The aim of this experiment is to find the share of Os replaced by Ru at which Os (hcp) has a lattice parameter b of 4.744 Å, with a tolerance of 0.003 Å. The runs use PBE in VASP. The possible settings for a run are limited to 0, 25, 50, 75 and 100 %, so the answer has to be found among these values.

The first run, at 75 %, gives 4.728 Å. The result falls short of the target. With only one run the direction is unclear, so 50 % is tried as a second point and gives 4.744 Å. This value satisfies the tolerance, so the protocol stops at this point.